## WMo (Ama2): finding the biaxial strain in the (010) plane that gives the wanted density

At what biaxial strain in the (010) plane does the density of WMo (Ama2) reach 14.22 g/cm³, within 0.03 g/cm³? We answer this with PET-OMAD-S calculations in UPET 0.3.1. Pick from 0, +1.2, +2.4 and +3.6 %. Those are the only settings we can run.

First run: at 0 %, we get 14.75 g/cm³. With the value too high, we look to what we know: stretching a crystal usually lowers its density. This points to +2.4 %, which gives 14.40 g/cm³. A straight line through the last two points meets the target at roughly +3.6 %. So we try +3.6 % next. The result is 14.22 g/cm³. At +3.6 %, the value is 14.22 g/cm³. That meets the target of 14.22 g/cm³. It took three runs.